**Looking through crystals of space group Aem2 for a given formation energy**

We search 14 crystals of space group Aem2 for a formation energy of −2.37 eV/atom, within 0.09 eV/atom, calculating one candidate at a time with PBEsol in VASP 6.6.1. From earlier calculations we already have the volume per atom of each candidate, and we put them in a table.

| candidate | volume per atom (Å³) |
|---|---|
| Cd2GeSnAs4 | 26.717 |
| InCuO | 16.650 |
| Ga2CdSe4 | 25.218 |
| CdGeAs2 | 25.238 |
| CdSnAs2 | 28.158 |
| GaInHgSe4 | 26.510 |
| Cd2GeSnP4 | 23.694 |
| MgZnSn2As4 | 26.396 |
| CuAgHgGeSe4 | 24.459 |
| LiVPO5 | 10.899 |
| CdPbAs2 | 29.624 |
| LaMgAlO4 | 12.994 |
| CdSiAs2 | 23.997 |
| ZnCd2HgSe2S2 | 25.085 |

Among crystals of space group Aem2, a larger volume per atom mostly goes with a higher formation energy, judging by earlier results. That guides our choice here.

The first candidate is InCuO, which gives −0.45 eV/atom. Too high. We move to a smaller volume per atom and take LiVPO5, whose volume per atom is 10.899 Å³. It gives −2.39 eV/atom. This crystal meets −2.37 eV/atom, and we need to look no further.